**A target minimum direct gap among crystals that contain arsenic**

Which of 11 crystals that contain arsenic has a minimum direct gap of 2.339 eV, within 0.070 eV? We calculate the minimum direct gap for one candidate at a time, with AM05 in SIESTA. The crystal structures come from an earlier relaxation with PBE. For all candidates the mean atomic mass is known in advance. Here it is:

| candidate | structure | mean atomic mass (u) |
|---|---|---|
| Al3SbAsP | P3m1 | 51.4 |
| Li6LaYAs4 | P2/m | 47.4 |
| LiBeAs | P4/nmm | 30.3 |
| Li3AlMo2As2O14 | P-1 | 27.9 |
| LaAsS3 | P2_1/m | 62.0 |
| Al3Sb2As | P-4m2 | 66.6 |
| Al3SbAs2 | Pm | 58.8 |
| Al3AsP2 | P3m1 | 36.3 |
| BaGa2As2 | P2_1/c | 85.3 |
| AlGa4As5 | Cm | 68.0 |
| Ga3AlAs4 | Cm | 67.0 |

For crystals that contain arsenic, earlier results link the two properties: when the mean atomic mass is higher, the minimum direct gap is mostly smaller. We choose candidates with this in mind.

We start with LaAsS3. The result is 1.236 eV. Too low. Al3AsP2 has a lower mean atomic mass, 36.3 u. Its result is 2.334 eV. So this crystal is the one we want. The search ends.